The aim is to find the biaxial strain in the (0001) plane at which the density of SbI3 (R-3) reaches 5.20 g/cm³, within 0.01 g/cm³. Calculations with PBE+D3(BJ) in the unnamed code are used to answer this. Only the settings -0.5, 0, +0.5 and +1 % were available for the runs.

The search begins at +1 %, with a result of 5.09 g/cm³. At this point the result is too low. It is known that stretching a crystal usually lowers its density. This points the search toward 0 %, where the value is 5.16 g/cm³. According to a straight line through the previous two runs, the target lies at about -0.57 %. At -0.5 %, the setting closest to this, the calculation gives 5.20 g/cm³. Since this falls within the tolerance, the search is finished.